The question here is at which biaxial strain in the (001) plane the density of TiC (rock salt) reaches 5.03 g/cm³, within 0.01 g/cm³. I answer it with calculations using rev-vdW-DF2 in VASP 6.6.1. Runs are possible only at the following settings: -1.2, 0, +1.2 and +2.4 %.

I start at 0 %, which gives 4.94 g/cm³. So far the result is too low. It is known that stretching a crystal usually lowers its density. That points to −1.2 % as the next setting, and it gives 5.03 g/cm³. The target of 5.03 g/cm³ is now met within the tolerance, so the search ends after two runs.